### The share of Pb replaced by Sn that gives LaPb3 (Cu3Au type) a chosen Poisson's ratio

For LaPb3 (Cu3Au type), the aim is to locate the share of Pb replaced by Sn at which the Poisson's ratio equals 0.321 within 0.001. The runs below were done with rev-vdW-DF2 in CP2K 2026.2. Calculations for this entry are available only at 0, 33.3, 66.7 and 100 %.

The opening run is made at 100 % and comes out at 0.307. The opening run sat at the end of the available range and fell short of the target. Only one direction is left to try, so 66.7 % follows, with a result of 0.315.

A straight line through the last two runs reaches the target at about 42 %. The nearest available setting is 33.3 %, which gives 0.321. The value is close enough to the target of 0.321, which ends the search after three runs.